Screening crystals with the fluorite structure for a target Young's modulus

The question is which of 8 crystals with the fluorite structure reaches a Young's modulus of 49 GPa, within 3 GPa. Each candidate is calculated in turn, with LDA in Quantum ESPRESSO.

Known values of mean nearest-neighbour distance from earlier calculations are given in the table for each candidate.

| candidate | mean nearest-neighbour distance (Å) |
|---|---|
| SrCl2 | 2.94 |
| NiGe2 | 2.43 |
| HgF2 | 2.37 |
| CaF2 | 2.31 |
| BaF2 | 2.63 |
| BaCl2 | 3.09 |
| CaCl2 | 2.82 |
| VH2 | 1.79 |

The choice uses a trend seen before in crystals with the fluorite structure. Crystals of this kind with a larger mean nearest-neighbour distance mostly have a lower Young's modulus. The search starts with SrCl2. Result: 45 GPa. The result is too low. Next is a crystal with a smaller mean nearest-neighbour distance: CaCl2, with 2.82 Å. It gives 47 GPa. This crystal meets the target. The search is complete.